We ask at which biaxial strain in the (0001) plane the band gap of Zn2CdHgS4 (P3m1) reaches 0.620 eV, within 0.007 eV, and answer with PBE calculations in GPAW with local orbitals. Runs are available at -3, -2, -1 and 0 % and at no other setting.

Our first run uses 0 % and returns 0.657 eV. The opening run at the edge of the range returns a value above the target. That leaves settings on one side only, and -2 % comes next, with a result of 0.601 eV.

A straight line through the last two runs reaches the target at about -1.3 %. The nearest available setting, -1 %, gives 0.635 eV. Settings -2 % and -1 % are neighbours, and their results enclose the target of 0.620 eV. Neither result lies within the tolerance, so the search stops without a match. The nearest result belongs to -1 % (0.635 eV), and a straight line between the two reaches 0.620 eV at roughly -1.4 %.